Calculations with PBE+D3(BJ), performed in CP2K, are used to determine the biaxial strain in the (001) plane at which SnSiO4 (Cmmm) attains a band gap of 1.869 eV, within 0.030 eV. Results may be obtained at -3, -2, -1 and 0 %, but not at intermediate or other settings.

The search begins at 0 %, where the result is 1.699 eV. The value from the first run was too low, and that run already used an extreme setting. So the search can only go one way. -2 % comes next and gives 2.042 eV. The straight line through the two most recent points crosses the target at about -1.0 %. A run at -1 %, the nearest available setting, gives 1.867 eV. This result lies within the tolerance, and the search ended.